This section asks which share of S replaced by Se gives Mg3ZnS4 (Cmmm) a density of 4.15 g/cm³, within 0.05 g/cm³, and answers it with PBEsol calculations in VASP. Calculations can be done at 0, 25, 50, 75 and 100 % and at no other setting.

Starting at 50 %, the result is 4.05 g/cm³. The result falls short of the target, and a single run gives no direction. A second run at 0 % yields 3.26 g/cm³. Moving the other way, since the last step led away from the target, the next run at 75 % gives 4.31 g/cm³. The neighbouring settings 50 % and 75 % give results on either side of 4.15 g/cm³, but neither lies within the tolerance. The closer of the two is 50 %, with 4.05 g/cm³. A straight line between the two results reaches 4.15 g/cm³ at about 60 %.

All runs described in this section are collected in the following table in the order they were carried out.

| share replaced (%) | density (g/cm³) |
|---|---|
| 50 | 4.05 |
| 0 | 3.26 |
| 75 | 4.31 |